Here we have 10 films with (110) faces. We want one whose ionisation energy is 8.157 eV, give or take 0.060 eV. The runs use PBE in SIESTA 5.4.2, one candidate at a time.

The table shows the band gap for each candidate. These values come from earlier calculations.

```
candidate       crystal structure                     film  band gap (eV)
SiGeO4(110)                C222_1                   15.2 Å          4.060
GaCuSe2(110)                I-42d                    8.1 Å          1.115
AlP(110)              zinc blende                    9.7 Å          1.019
AlAgSe2(110)                I-42d                    6.4 Å          1.497
Si2C(110)                    Imma                    6.4 Å          0.213
SnPb2S3(110)               I4/mmm                    6.0 Å          1.455
CdS(110)              zinc blende                   14.6 Å          1.575
CoMoSi(110)          half-Heusler                    7.8 Å          0.000
In5Sb2As3(110)                  –  11 Å, Sb at the surface          0.266
SiC(110)              zinc blende         12.3 Å, H-capped          1.825
```

For films with (110) faces, earlier results link band gap and ionisation energy. Where the band gap is larger, the ionisation energy is mostly higher too. This helps us pick candidates.

We begin with AlAgSe2(110) and obtain 5.721 eV. The result is too low. A crystal with a larger band gap should help. We choose SiGeO4(110), at 4.060 eV, and get 8.154 eV. The result is close enough to 8.157 eV, and the search stops here.